Among 14 crystals that contain mercury, we look for one whose Young's modulus comes to 42.1 GPa, with a tolerance of 4.0 GPa. We compute the Young's modulus candidate by candidate, using PBE in VASP.

The table below lists the mean nearest-neighbour distance for each candidate, taken from earlier calculations.

```
candidate            mean nearest-neighbour distance (Å)
TiCo2Hg (Heusler)                                   2.63
HgSiAsN (P3m1)                                      2.04
CsHg2 (cubic Laves)                                 3.65
Cs2HgPbF6 (P4/mmm)                                  2.54
Be3HgS4 (P3m1)                                      2.15
NaAuHg (P-6m2)                                      2.99
HgTe (rock salt)                                    3.07
HgWTeO6 (P-42_1m)                                   1.90
ZnHgS2 (P6_3mc)                                     2.42
CuHg (CsCl type)                                    2.80
ZnHgSe2 (P3m1)                                      2.57
MgCdHg2Te3S (Pm)                                    2.70
HgCdTe2 (P3m1)                                      2.87
Mg3HgO4 (Cmmm)                                      2.16
```

To choose the next candidate, I rely on earlier results for crystals that contain mercury: those with a larger mean nearest-neighbour distance mostly have a lower Young's modulus.

For the first candidate, Mg3HgO4, we obtain 147.0 GPa. Because the result is too high, we move to a larger mean nearest-neighbour distance and choose CsHg2 (3.65 Å). Its result is 8.6 GPa. This is below the target, so we pick a crystal with a smaller mean nearest-neighbour distance next: HgTe, with a mean nearest-neighbour distance of 3.07 Å. It gives 43.7 GPa. The result falls within the tolerance, so this is the crystal the search is after.